### Search among crystals that contain oxygen for a target effective electron mass

Search over 10 crystals that contain oxygen for an effective electron mass of 0.313 mₑ, to within 0.010 mₑ. Calculations: LDA in GPAW 26.7.0, one crystal at a time. Before these runs the structures were relaxed with a different method, PBEsol. The candidates and their band gaps, known from earlier runs:

| candidate | structure | band gap (eV) |
|---|---|---|
| LiGaSiO4 | C2/m | 3.5 |
| SrCdS2O8 | Amm2 | 2.9 |
| CdSnO3 | R32 | 0.4 |
| BaGeO3 | P6_3mc | 3.5 |
| AlInO3 | R3c | 2.4 |
| Hf2GeSnO8 | Cmmm | 1.9 |
| PbSb2O6 | P-31m | 1.9 |
| BaSrHf2O6 | Imm2 | 3.8 |
| Si2GeSnO8 | C2/m | 2.5 |
| ZrWMoO8 | Cm | 2.7 |

Past results for crystals that contain oxygen: where the band gap is larger, the effective electron mass is mostly larger too. Choosing candidates on that basis.

1. First candidate: BaSrHf2O6, effective electron mass 0.569 mₑ.
2. Too high, so next a crystal with a smaller band gap: AlInO3 (band gap 2.4 eV), which gives 0.292 mₑ.
3. From a linear estimate the target should lie at a band gap of about 2.5 eV. The nearest candidate still untried is Si2GeSnO8, at 2.5 eV, which gives 0.307 mₑ.

This crystal meets the target of 0.313 mₑ. Search ended after three runs.